### Matching a set transverse speed of sound among crystals that contain platinum

Target: a transverse speed of sound of 2.51 km/s, within 0.02 km/s, among 10 crystals that contain platinum. Candidates are run one by one with MACE-MPA-0 in MACE 0.3.16. The table gives the known mean atomic mass for every candidate.

| candidate | structure | mean atomic mass (u) |
|---|---|---|
| Fe3CoNiPt | P4mm | 80.0 |
| CrNiPdPt | P2/m | 103.0 |
| PtRh5B6 | R32 | 64.5 |
| PtIrSi | half-Heusler | 138.5 |
| FeCoPt2 | Pmmm | 126.2 |
| Pt3Re | I4/mmm | 192.9 |
| CoPt | P4/mmm | 127.0 |
| PtIr7SiGe7 | Cm | 129.8 |
| Co2Pt5RuSi8 | Cm | 88.7 |
| TiPtRu2Si4 | Pm | 69.7 |

The choice is guided by earlier results for crystals that contain platinum: where the mean atomic mass is higher, the transverse speed of sound is mostly lower.

For TiPtRu2Si4, the first candidate, the result is 2.99 km/s.

The result exceeds the target, so the search moves to a higher mean atomic mass: PtIrSi (138.5 u) yields 2.38 km/s.

Joining the last two results by a straight line points to a mean atomic mass of about 123.8 u. Among the rest, FeCoPt2, at 126.2 u, is closest. Its result is 2.51 km/s.

FeCoPt2 hits the target of 2.51 km/s with 2.51 km/s, after three runs.